Calculations with PBEsol in GPAW were used to find the strain along [0001] under uniaxial stress that brings the density of Mn2TeSe (P-6m2) to 6.832 g/cm³ within 0.004 g/cm³. Calculations are available only at -3.6, -2.4, -1.2 and 0 %.

The initial calculation at -2.4 % yields 6.802 g/cm³.

Because stretching a crystal usually lowers its density and the present value is too low, setting -3.6 % was taken next. It gave 6.832 g/cm³. This value lies within the tolerance of the target, and the search stops here.